### Reaching a target shear modulus in InN (zinc blende) by varying the share of In replaced by Al

The task is to find the share of In replaced by Al that brings the shear modulus of InN (zinc blende) to 78 GPa, within 3 GPa. Each run is a PBEsol calculation in VASP. Runs are available only at 25, 50, 75 and 100 %.

The starting point is 100 %. There the value is 120 GPa.

The first run used an extreme setting. Its value is too high. Only settings on one side remain. The next run uses 50 %. It gives 79 GPa.

This meets the target within the tolerance. The search took two runs.